Target: a band gap of 0.87 eV for Zn2CdHgS4 (P3m1), within 0.01 eV. Calculations with PBEsol+D3(BJ) in SIESTA search over biaxial strain in the (0001) plane. Available settings for runs: 0, +1, +2 and +3 %, and none in between.

At 0 %, the result is 0.80 eV.

The first run sat at the edge of the settings and fell short. Only one side is left to try. +2 % comes next and yields 0.86 eV.

That meets the target of 0.87 eV within tolerance. The search stops here, after two runs.